Which of these 13 films that contain chromium has a maximum atomic spin moment of 2.82 μB, within 0.03 μB? I answered this with PBE calculations in GPAW, one candidate after another.

I list the mean nearest-neighbour distance of each candidate here, as known from earlier calculations.

```
candidate	crystal structure	film	mean nearest-neighbour distance (Å)
CrAuO2(11-20)	R-3m	9.1 Å	1.98
TiCrS2(10-10)	P-3m1	11.7 Å	2.41
NaCr2CuSe4(11-20)	–	8 Å, Cu at the surface	2.42
NaCrSe2(11-20)	–	8 Å, Na at the surface	2.57
MnCrTe2(110)	P4/mmm	8.6 Å	2.81
CrAs(010)	Pnma	7.2 Å	2.46
TiCrO4(010)	Cmmm	9.7 Å	1.89
CrAgSe2(11-20)	R3m	5.6 Å	2.49
CrSb(11-20)	NiAs type	8.0 Å	2.69
LiCrSeS(11-20)	R3m	7.2 Å	2.37
CrSb2(101)	I4/mcm	10.8 Å	2.75
CrCuS2(11-20)	R3m	7.0 Å	2.26
CrTe(10-10)	NiAs type	7.2 Å	2.82
```

For films that contain chromium, earlier results suggest that the maximum atomic spin moment is mostly larger when the mean nearest-neighbour distance is larger. I pick the next candidate with this in mind.

My first calculation is for MnCrTe2(110). The result is 4.13 μB. That is too high, so I take a crystal with a smaller mean nearest-neighbour distance: TiCrO4(010), with 1.89 Å. It gives 2.41 μB. The value falls short, so the next candidate is CrAuO2(11-20), with the larger mean nearest-neighbour distance of 1.98 Å. I get 2.71 μB. The result is too low. Next is CrCuS2(11-20), whose mean nearest-neighbour distance is larger at 2.26 Å, and it gives 2.77 μB. The last two results define a straight line that reaches the target at a mean nearest-neighbour distance of about 2.49 Å. Of the candidates not yet calculated, CrAgSe2(11-20) (2.49 Å) is closest, and its result is 2.95 μB. Going by a straight line through the last two results, the target lies near a mean nearest-neighbour distance of 2.32 Å. The closest remaining candidate is LiCrSeS(11-20), at 2.37 Å, which gives 2.80 μB. This is the crystal I was looking for.